# Search among crystals of four elements for a given volume per atom

I want to find which of the 10 crystals of four elements reaches a volume per atom of 26.907 Å³, within 0.400 Å³. To answer this I calculate one candidate at a time with PBE+D3(BJ) in the unnamed plane-wave code.

The table below gives the known mean atomic mass of each candidate.

| candidate | structure | mean atomic mass (u) |
|---|---|---|
| ZrHfNbN3 | P3m1 | 67.44 |
| Pt4TeSe4S3 | P3m1 | 110.00 |
| BiAsTe2S | R3m | 114.23 |
| TiWTe2S2 | P3m1 | 91.84 |
| Sb2TeSeS | P2/m | 96.43 |
| GaIn3TeSe3 | Cm | 97.34 |
| SbAsTe2Se | R3m | 106.17 |
| VMo3Se2S6 | Pm | 57.42 |
| Zr2Cd2P3Cl3 | C2/m | 60.65 |
| Ti4BrN4Cl3 | Fmm2 | 36.15 |

My choice follows a trend from earlier results for crystals of four elements: a higher mean atomic mass mostly means a larger volume per atom. The first calculation, for VMo3Se2S6, gives a volume per atom of 17.595 Å³. That is too low, so the next candidate should have a higher mean atomic mass. I chose GaIn3TeSe3, whose mean atomic mass is 97.34 u. It gives 29.562 Å³. The straight line through the last two results meets the target near a mean atomic mass of 88.48 u, so I ran TiWTe2S2, whose mean atomic mass of 91.84 u is the closest left. It gives 21.143 Å³. Linear estimate from the last two results: a mean atomic mass of about 95.61 u. Nearest remaining candidate: Sb2TeSeS, with 96.43 u. Result: 27.099 Å³. I stopped after four runs, since Sb2TeSeS gives 27.099 Å³ and so meets the target.